### Search over share of N replaced by C for a target mean nearest-neighbour distance of Ta2N (P-31m)

For Ta2N (P-31m), the share of N replaced by C is varied until the mean nearest-neighbour distance is within 0.001 Å of 2.172 Å. All runs use PBE in the unnamed plane-wave code. Runs exist for 0, 33.3, 66.7 and 100 % only. Other settings are not covered.

The first run, at 100 %, gives 2.186 Å. The search started at an end of the setting range. That run gave a value above the target, so the remaining candidates all lie on one side of it. 33.3 % is next and gives 2.170 Å. The target falls between the values obtained at 33.3 % and 100 %, so the next run is at 66.7 %. Result: 2.176 Å. No setting reaches the target. 33.3 % and 66.7 % are neighbouring settings whose results bracket 2.172 Å, but neither lies within the tolerance. The closest is 33.3 %, with 2.170 Å. Linear interpolation between the two results reaches 2.172 Å at about 44 %.